For ZrVSe4 (single layer), the biaxial strain in its plane is varied until the density of states near the Fermi level reaches 0.601 states/eV per atom within 0.007 states/eV per atom, with each run calculated by revPBE in SIESTA. At settings other than 0, +1.2, +2.4 and +3.6 %, no runs could be done.

The first run, at 0 %, gives 0.554 states/eV per atom.

With the first run at the limit of the range and its value too low, only the settings on the far side were left to try. +1.2 % came next and gave 0.597 states/eV per atom. With 0.597 states/eV per atom at +1.2 %, the target is met after two runs.